Calculations with MS2 in GPAW, done one candidate at a time, were used to find which of 11 films that contain gallium has an ionisation energy of 5.823 eV, within 0.040 eV. Before these calculations, all crystal structures were relaxed with PBEsol. The table lists the band gap for each candidate, from previous calculations.

```
candidate        crystal structure                    film  band gap (eV)
GaIn3As2P2(010)                 Cm                   8.3 Å          1.355
AlGaAsP(010)                Pmc2_1                   6.8 Å          1.444
Ga2SbAs(110)                     –  8 Å, Sb at the surface          0.549
AlGa2As2N(100)               I-4m2                   3.7 Å          0.630
GaAlAs2(11-20)                 R3m                  12.1 Å          1.149
GaAlP2(11-20)                  R3m                   7.7 Å          1.601
Ga2AsP(110)                      –   8 Å, P at the surface          1.294
Al2GaP3(11-20)                P3m1                   3.9 Å          2.468
Al4GaP5(100)                   I-4                  13.0 Å          1.079
Ga3InP4(010)                    Cm                   9.8 Å          1.187
Ga3SbAsP(11-20)               P3m1                   8.1 Å          0.973
```

Earlier results for films that contain gallium show that those with a larger band gap mostly have a higher ionisation energy. That guides the choice here.

The calculated ionisation energy of AlGa2As2N(100), the first candidate, is 4.985 eV. Too low. Moving to a larger band gap, I ran AlGaAsP(010) (band gap 1.444 eV) and got 5.413 eV. The result is too low. GaAlP2(11-20), whose band gap is 1.601 eV and so larger, gives 5.877 eV. Result after three runs: no hit. Based on the values so far and the search rule, the crystal being sought should have a band gap between 1.444 eV and 1.601 eV, but none of the untried candidates falls in that range. Closest was GaAlP2(11-20) at 5.877 eV.